This memo sets out a search among 9 crystals of space group P-3m1 for a density of states near the Fermi level of 0.267 states/eV per atom within 0.007 states/eV per atom, calculating one candidate at a time with AM05 in VASP 6.6.1.

The mean nearest-neighbour distance of each candidate is known from earlier calculations and is listed below.

| candidate | mean nearest-neighbour distance (Å) |
|---|---|
| Zr2NbN3 | 2.242 |
| TaNb2C3 | 2.219 |
| Ti2NbN3 | 2.117 |
| HfNb2N3 | 2.200 |
| NbMoN2 | 2.174 |
| TiNb2N3 | 2.146 |
| Zr2HfC3 | 2.317 |
| HfMo2C3 | 2.184 |
| CuAu2 | 2.646 |

Past results for crystals of space group P-3m1 suggest that a larger mean nearest-neighbour distance mostly means a lower density of states near the Fermi level, and this is used to guide the search. We began with TiNb2N3, which gives 0.434 states/eV per atom. Being too high, this points towards a larger mean nearest-neighbour distance. The candidate Zr2HfC3, with a mean nearest-neighbour distance of 2.317 Å, gives 0.147 states/eV per atom. The straight line through the two latest results meets the target at a mean nearest-neighbour distance of about 2.246 Å. Among the remaining crystals Zr2NbN3, with 2.242 Å, is closest, and its result is 0.373 states/eV per atom. Outcome: no match found. The guiding rule, taken together with the results so far, places the mean nearest-neighbour distance of the required crystal between 2.242 Å and 2.317 Å. No untried candidate lies in that interval. Closest result recorded: Zr2NbN3, with 0.373 states/eV per atom.